This search looked for a crystal among 12 crystals of three elements with a maximum zone-centre phonon frequency without LO shift of 630 cm⁻¹, within 20 cm⁻¹. The maximum zone-centre phonon frequency without LO shift was computed one candidate at a time, with PET-OMat-S in UPET 0.3.1. From earlier calculations, the mean nearest-neighbour distance of every candidate was already known. These values are listed below.

```
candidate,structure,mean nearest-neighbour distance (Å)
ScNbO4,P-4m2,2.03
MnNi2Sn,Heusler,2.62
HfAlC2,P4/mmm,2.21
Pb2TeS,P-4m2,2.95
VSiC2,P6_3mc,1.91
AlGa6Sb7,Cm,2.69
Mg5Se3S2,I-4m2,2.53
TaWO5,Pmma,1.96
Al2Cu2Pt,C2/m,2.57
Si14GeSn,P-42m,2.39
GdScIr4,F-43m,2.80
CoAgSi2,Pmn2_1,2.35
```

Since earlier results for crystals of three elements mostly paired a larger mean nearest-neighbour distance with a lower maximum zone-centre phonon frequency without LO shift, this was used to decide which candidate to try. First, CoAgSi2 was calculated, giving a maximum zone-centre phonon frequency without LO shift of 430 cm⁻¹. Since the result was below the target, I moved to a smaller mean nearest-neighbour distance and took ScNbO4 (2.03 Å). This gave 629 cm⁻¹. This crystal was therefore the one sought, found after two runs.